**Exercise: the shear strain between [001] and [100] that gives FeNi3Pd3Pt (P-4m2) a chosen mean nearest-neighbour distance**

The mean nearest-neighbour distance of FeNi3Pd3Pt (P-4m2) is to reach 2.6404 Å, within 0.0006 Å, by a suitable choice of shear strain between [001] and [100]. Calculations with PBE in VASP 6.6.1 find it. The search is restricted to 0, +0.75, +1.5 and +2.25 %, since no other settings can be run.

Run 1, at 0 %, gives 2.6521 Å. An end setting was used first and its value is too high. Only one side is left to search, and +0.75 % comes next, with 2.6490 Å. A linear estimate gives about +2.83 %. The nearest setting that can be run is +2.25 %. It gives 2.6401 Å. The result meets the target 2.6404 Å within the tolerance, so no further run is needed.